The question is which of 9 crystals of three elements has a volume per atom of 23.0 Å³, within 0.7 Å³. We calculate the volume per atom for one candidate at a time, with PBE in VASP 6.6.1.

For every candidate, the mean atomic mass is known beforehand. It is given in the following table.

| candidate | mean atomic mass (u) |
|---|---|
| Cd4SbO (I4/mmm) | 97.90 |
| Sr3HfBi (P1) | 130.07 |
| PbTeS4 (P-3m1) | 77.17 |
| B4AsN3 (I-42m) | 20.02 |
| Cd3HgSe4 (P-4m2) | 106.71 |
| PrRh3H (Pm-3m) | 90.13 |
| ZnCd3O (P4mm) | 83.72 |
| Al3TlP4 (Cm) | 51.15 |
| Mg2TiN2 (P6_3/mmc) | 24.90 |

Among crystals of three elements, a higher mean atomic mass mostly goes with a larger volume per atom, as earlier results show. We use this to choose which candidate to calculate.

We begin with Cd4SbO. Result: 28.4 Å³. That is too high, so a crystal with a lower mean atomic mass is next: PbTeS4, with a mean atomic mass of 77.17 u. It gives 27.2 Å³. Since we are above the target, we move to a lower mean atomic mass. Mg2TiN2, at 24.90 u, gives 13.8 Å³. Joining the two latest results by a straight line, we expect the target near a mean atomic mass of 60.79 u. We take Al3TlP4, whose mean atomic mass of 51.15 u is nearest, and obtain 22.5 Å³. That meets the target of 23.0 Å³, so the search stops with this crystal.